## Adjustment of share of Ni replaced by Pd for a prescribed density of states near the Fermi level of FeNiPt (Cm)

Calculations with r2SCAN in the unnamed code were used to determine the share of Ni replaced by Pd at which the density of states near the Fermi level of FeNiPt (Cm) reaches 0.704 states/eV per atom, within 0.006 states/eV per atom. All calculations were performed on structures previously relaxed with PBE. No settings other than 0, 25, 50, 75 and 100 % were considered in the calculations.

The search is started at 100 %, where 0.639 states/eV per atom is obtained.

The extreme setting used first gave too low a value. Consequently, only the settings on one side were left to be tried, and the run with 75 % followed, yielding 0.706 states/eV per atom.

The target 0.704 states/eV per atom is thereby reached within the tolerance, and no further runs were made.

By interpolation between the runs, a value of exactly 0.704 states/eV per atom corresponds to about 75.7 %.